We have 10 crystals of space group R3m. We want one with a maximum zone-centre phonon frequency without LO shift of 149.7 cm⁻¹, give or take 20.0 cm⁻¹. Each candidate is calculated separately with PET-OMAD-S in UPET 0.3.1.

The table below lists the mean atomic mass of every candidate. These values are already known.

| candidate | mean atomic mass (u) |
|---|---|
| Cd2BiCl | 117.31 |
| VWCN | 65.20 |
| ScAgSeS | 65.96 |
| Zr3CN | 59.94 |
| AlGa3InP5 | 50.58 |
| Ga2In5Sb7 | 111.85 |
| Ti2Ta3Si2C3 | 73.08 |
| CdGeSbP | 84.44 |
| Li4AlAu2Pb | 81.99 |
| Nb2Ge3C5 | 46.38 |

Earlier results for crystals of space group R3m show a trend. Those with a higher mean atomic mass mostly have a lower maximum zone-centre phonon frequency without LO shift. We use this to guide our choice.

The search starts at AlGa3InP5. There the maximum zone-centre phonon frequency without LO shift is 439.2 cm⁻¹. The target is lower than this. We move to a crystal with a higher mean atomic mass. That is Li4AlAu2Pb, at 81.99 u. The result is 376.9 cm⁻¹. This result is too high. So we pick a crystal with a higher mean atomic mass. We choose Ga2In5Sb7, whose mean atomic mass is 111.85 u. It gives 205.1 cm⁻¹. The result is above what we want. We turn to Cd2BiCl, which has a higher mean atomic mass of 117.31 u. Its calculation gives 159.9 cm⁻¹. This crystal fits. The search is over.